# Finding the biaxial strain in the (100) plane that gives Sr2CoNiO6 (P4/mmm) the right maximum atomic spin moment

To settle which biaxial strain in the (100) plane yields a maximum atomic spin moment of 1.829 μB for Sr2CoNiO6 (P4/mmm), within 0.010 μB, a series of PBEsol calculations was run in Quantum ESPRESSO. Runs are available at -3.6, -2.4, -1.2 and 0 % and at no other settings.

A first calculation at -2.4 % yields 1.849 μB.

That is too high, but a single run does not reveal which way to go, so a second run follows at -3.6 %. It gives 1.800 μB. The search closes without a match. The target of 1.829 μB lies between the results for -3.6 % and -2.4 %, two adjacent settings, but both miss by more than the tolerance allows. Of the pair, -2.4 % comes nearest with 1.849 μB. Interpolating linearly between them puts the target at about -2.9 %.